### Tuning the band gap of HfMoO5 (C2) by pressure

For HfMoO5 (C2), we look for the pressure that brings the band gap to 1.959 eV, allowing a tolerance of 0.006 eV. Each run is a calculation with PBEsol in VASP. It is worth stating the constraint explicitly: the only settings available for runs are 0, 2, 4 and 8 GPa.

The first calculation is done at 0 GPa. It gives 1.928 eV. The first run used a setting at one end of the available range, and its value came out too low. Only settings on one side remain, so the next run uses 4 GPa. It gives 1.991 eV. A linear estimate from the last two runs puts the target at roughly 2.0 GPa. The nearest setting is 2 GPa, which gives 1.959 eV. With this the target of 1.959 eV is reached within the tolerance, and the search ends after three runs.